### How to pick, from crystals that contain gallium, a crystal with a given shear modulus

In this example we have 10 crystals that contain gallium and want to find one whose shear modulus is 21.65 GPa, within 2.00 GPa. The shear modulus is calculated for one candidate at a time, using PBEsol in the unnamed plane-wave code. Earlier calculations have already provided the formation energy for every candidate, as shown in the table below.

```json
[
  {"candidate": "AlGaIn4N6", "structure": "P3m1", "formation energy (eV/atom)": -0.259},
  {"candidate": "Sc3Al3Ga3In2BN12", "structure": "P3", "formation energy (eV/atom)": -0.926},
  {"candidate": "AlGaCu2O4", "structure": "P2/m", "formation energy (eV/atom)": -1.738},
  {"candidate": "GaIn3Sb3N", "structure": "Pmm2", "formation energy (eV/atom)": 0.135},
  {"candidate": "SrAlGaS4", "structure": "P4/nbm", "formation energy (eV/atom)": -1.342},
  {"candidate": "GaAl3As4", "structure": "P3m1", "formation energy (eV/atom)": -0.400},
  {"candidate": "GaSb", "structure": "rock salt", "formation energy (eV/atom)": 0.028},
  {"candidate": "Th2GaH4", "structure": "I4/mcm", "formation energy (eV/atom)": -0.590},
  {"candidate": "AlGa2Cu3O6", "structure": "C2/m", "formation energy (eV/atom)": -1.618},
  {"candidate": "Ga3InSb2P2", "structure": "Cm", "formation energy (eV/atom)": -0.186}
]
```

To choose among the candidates, we rely on earlier results for crystals that contain gallium. In those, a higher formation energy has mostly been accompanied by a lower shear modulus.

We begin with AlGaIn4N6, whose shear modulus comes out as 63.01 GPa. To bring the value down toward the target, we pick a crystal with a higher formation energy, namely GaIn3Sb3N with 0.135 eV/atom. It yields 18.73 GPa. Estimate by straight line: formation energy ≈ 0.109 eV/atom. Next GaSb (0.028 eV/atom): 20.98 GPa. That is close enough to 21.65 GPa, which makes this crystal the one we wanted. We needed three runs to find it.